The question is at which biaxial strain in the (0001) plane the mean nearest-neighbour distance of Mo2Te3Se (P3m1) reaches 2.6826 Å, within 0.0008 Å. Calculations with rev-vdW-DF2 in VASP are used to answer it. The accessible settings are limited to -0.75, 0, +0.75 and +1.5 %, and the answer is therefore confined to these values.

The series began at 0 %, with a result of 2.6717 Å.

Since the value so far is too low and stretching a crystal usually moves its atoms apart, the search continued with +1.5 %. This run gave 2.6821 Å.

The target is thus met within the tolerance, and the search concludes.